**Search over strain along [001] under uniaxial stress for a target transverse strain in Al4As3P (P-43m)**

For Al4As3P (P-43m), we look for the strain along [001] under uniaxial stress that gives a transverse strain of 0.7 % within 0.1 %, using PET-OMat-S calculations in UPET. The setup permits runs at -2, -1, +1 and +2 %. No intermediate or further settings enter the calculation.

At −1 %, the first calculation yields 0.3 %.

The current value is too low. Since a crystal that is stretched in one direction usually shrinks across it, the search moves to −2 %, which gives 0.7 %.

The value falls within the tolerance. We stop the search.